Question: which of 10 crystals that contain antimony has a minimum direct gap of 0.78 eV, within 0.02 eV? We calculate the minimum direct gap with r2SCAN in VASP 6.6.1, one candidate at a time. All structures were first relaxed with rVV10. The calculations here then started from them. For each candidate we already have the mean atomic mass:

| candidate | structure | mean atomic mass (u) |
|---|---|---|
| ScGe2SbSe5 | P3m1 | 78.54 |
| GeBi3SbTe7 | P3m1 | 142.88 |
| GeBiSbSe4 | R3m | 102.75 |
| Sc3GeSbSe7 | P3m1 | 73.50 |
| ScGe2SbTe5 | P3m1 | 105.55 |
| ScGe2SbS5 | P3m1 | 52.48 |
| GeBi3SbSe7 | P3m1 | 114.51 |
| In3GeSbSe7 | P3m1 | 90.97 |
| GeBiSbTe4 | R3m | 130.54 |
| GeBiSbS4 | R3m | 75.94 |

Earlier results on crystals that contain antimony link the two properties. Where the mean atomic mass is higher, the minimum direct gap is mostly smaller, and this guides which candidate to try.

We start with GeBi3SbSe7, which gives 0.42 eV. The value falls short. A lower mean atomic mass should help, so ScGe2SbSe5, at 78.54 u. It gives 0.78 eV. That settles it. This crystal is the one looked for.